Selection by phonon-limited resistivity at 300 K among crystals that contain palladium

This entry records a search among 12 crystals that contain palladium for one with a phonon-limited resistivity at 300 K of 18.3 μΩ cm, to within 0.6 μΩ cm. Candidates are calculated one after another using PBEsol in the unnamed plane-wave code.

The table below lists the Drude plasma energy of the candidates, taken from previous calculations.

| candidate | Drude plasma energy (eV) |
|---|---|
| InCu4Pd (F-43m) | 5.1 |
| SrPdGe3 (I4mm) | 5.2 |
| SrCuPdGe2 (I-4m2) | 5.5 |
| InAuPd2 (P-3m1) | 5.9 |
| PdPt3 (Cmmm) | 7.8 |
| AgPdSn2 (P-3m1) | 7.0 |
| PdTe2 (CdI2 type) | 5.7 |
| In3NiPd (P3m1) | 5.3 |
| ZnPd (P4/mmm) | 7.3 |
| PdRu (P4/nmm) | 7.2 |
| NiPdSn2 (P-3m1) | 6.9 |
| Pd5Mo (P-62m) | 3.1 |

In earlier work on crystals that contain palladium, crystals with a higher Drude plasma energy have mostly shown a lower phonon-limited resistivity at 300 K. The next candidate is chosen with this in mind. The search began with Pd5Mo. Its phonon-limited resistivity at 300 K came out as 45.6 μΩ cm. As the value is too high, the search moved to a higher Drude plasma energy, choosing InAuPd2 (5.9 eV). The calculation gave 8.7 μΩ cm. Drawing a straight line through the previous two results pointed to a Drude plasma energy of about 5.2 eV. Among those left, SrPdGe3 (5.2 eV) was closest. Its result was 18.8 μΩ cm. This identifies the crystal in question, and no further candidates were examined.